The question considered here is which thickness of a hydrogen-capped film with (11-20) faces gives SiGe (wurtzite) an electron affinity of 3.092 eV, to within 0.020 eV. It is answered with PBE calculations carried out in the unnamed plane-wave code. The set of settings at which calculations were possible is limited to 5.9, 7.9, 9.9 and 11.9 Å.

The starting point is 11.9 Å, for which the calculation returns 3.339 eV. A value that is too high at an extreme setting leaves only one direction open. Accordingly, 9.9 Å was examined next, and it gave 3.256 eV. Although the previous step brought the value closer to the target, it did not go far enough. The next run is made further on, at 7.9 Å, and yields 3.082 eV. This value meets the target of 3.092 eV within the tolerance, so no further runs are required.